The mean nearest-neighbour distance of ZrTiPb2O6 (P4mm) depends on the strain along [110] under uniaxial stress. We look for the setting that gives 2.0620 Å, within 0.0007 Å. Each run uses PBE in VASP. We restrict the search to the settings we can compute, which are -3, -2, -1 and 0 %.

Run one uses 0 % and yields 2.0681 Å.

Physics points the way here: stretching a crystal usually moves its atoms apart. With the value too high, we pick -2 %. The result is 2.0577 Å.

A straight line through the last two runs reaches the target at about -1.2 %. The nearest available setting is -1 %. It gives 2.0623 Å.

This is close enough. We end the search here.